At what strain along [110] under uniaxial stress does Sc2Hg3Sb4 (P-43m) have a volume per atom of 31.141 Å³, to within 0.005 Å³? I find out with calculations in VASP, using PBEsol. Calculations can be done at 0, +1.2, +2.4 and +3.6 % and at no other settings.

At 0 % the result is 31.058 Å³. With the value too low at this point, I use the fact that stretching a crystal usually gives it more volume. Accordingly I run +2.4 % next, which gives 31.144 Å³. This is within the tolerance, so I stop here. Exactly 31.141 Å³ would, by interpolation between the runs, lie at about +2.32 %.